The task: find the biaxial strain in the (001) plane at which CdGe2SnO7 (C2) has a density of 5.89 g/cm³, to within 0.01 g/cm³. We compute with r2SCAN+rVV10 in VASP 6.6.1. The set of possible settings consists of -2.4, -1.6, -0.8 and 0 % and nothing in between.

We begin with 0 %. The result is 5.75 g/cm³.

We know that stretching a crystal usually lowers its density. With the current value too low, this points to -0.8 %, which yields 5.79 g/cm³.

The last two runs, joined by a straight line, reach the target near -2.80 %. The run at -2.4 %, the nearest setting, returns 5.89 g/cm³.

That is close enough to the target 5.89 g/cm³, and the search ends. It takes three runs in total.